This memo tracks a search on LiO (P6_3/mmc). The biaxial strain in the (0001) plane is varied until the in-plane stress is -3.71 GPa within 0.30 GPa. All runs use PBEsol in VASP. We can run at -1.5, -0.75, +0.75 and +1.5 % and at no other setting.

At +1.5 %, the first calculation gives 3.26 GPa. Current result: too high. From physics, more stretching needs more tensile stress. So the search moves to +0.75 %. Result: 1.70 GPa. A linear estimate puts the target near -1.85 %. The run at -1.5 %, the nearest available, gives -3.69 GPa. The target was -3.71 GPa. This result is within the tolerance, so the search stops.